Among 10 crystals of the NiAs type, a crystal with a longitudinal speed of sound of 4.00 km/s ± 0.10 km/s is sought. Candidates are calculated one by one with PET-MAD-S 1.6 in UPET.

Values of the mean nearest-neighbour distance from earlier calculations are given for each candidate in the table below.

```
candidate,mean nearest-neighbour distance (Å)
NbC,2.26
InAs,2.86
NbAs,2.63
HfC,2.37
SiGe,2.61
AlCu,2.57
GaAs,2.68
ThBi,3.28
ZnCu,2.57
GeSn,2.91
```

Trend for crystals of the NiAs type from earlier results: larger mean nearest-neighbour distance, mostly lower longitudinal speed of sound. The search follows this trend. NbAs is taken first. Result: 5.37 km/s. The value is above the target. The next candidate, GeSn, has a larger mean nearest-neighbour distance (2.91 Å) and gives 3.21 km/s. The straight line through the two latest results reaches the target near a mean nearest-neighbour distance of 2.81 Å. The nearest candidate left is InAs, at 2.86 Å, which gives 3.56 km/s. Since the result falls short of the target, the search turns to GaAs, whose mean nearest-neighbour distance is smaller, at 2.68 Å. Its result is 4.05 km/s. This crystal satisfies the tolerance for the target value 4.00 km/s, which ends the search after four runs.